This search goes through 12 crystals of space group I4/mmm to find one with a linear thermal expansion coefficient at 300 K of 19.05 ×10⁻⁶/K, within 0.50 ×10⁻⁶/K. The linear thermal expansion coefficient at 300 K is calculated for one candidate at a time, using PBEsol in VASP.

For each candidate, the bulk modulus is already known from earlier calculations:

```
candidate  bulk modulus (GPa)
TaNi3                     245
SrAg2Si2                   84
Al                         82
NbGa3                     138
CaRu2As2                  115
YCo2Si2                   159
CaPd2Si2                  116
BaPd2P2                   109
NiCuSn                    139
TlNi2S2                    57
CaNi2Ge2                   99
VSi2                      185
```

Earlier results for crystals of space group I4/mmm show that those with a higher bulk modulus mostly have a smaller linear thermal expansion coefficient at 300 K. We use that to pick the next candidate.

The first candidate is NiCuSn, and its linear thermal expansion coefficient at 300 K comes out as 13.28 ×10⁻⁶/K.

That is too low. The next candidate, Al, has a lower bulk modulus (82 GPa) and gives 19.45 ×10⁻⁶/K.

So this crystal matches within the tolerance, and the search stops here.